We want the strain along [100] under uniaxial stress at which the transverse strain of TiNbV2O8 (Pmmm) comes to 0.6 %, give or take 0.1 %, and we are finding it with SevenNet-l3i5 in SevenNet 0.13.0. Runs are only possible at -1.6, -0.8, +0.8 and +1.6 %.

The first run, at +1.6 %, gives -0.6 %. So far the result is too low. Since a crystal that is stretched in one direction usually shrinks across it, we moved to -0.8 % next, and that gave 0.3 %. Following a straight line through the last two runs, the target should be near -1.60 %. At -1.6 %, the nearest setting available, we get 0.6 %. This meets the target of 0.6 % within the tolerance, and the search is finished.

For reference, the full set of runs follows in the order they were carried out.

```
strain (%)  transverse strain (%)
1.6                          -0.6
-0.8                          0.3
-1.6                          0.6
```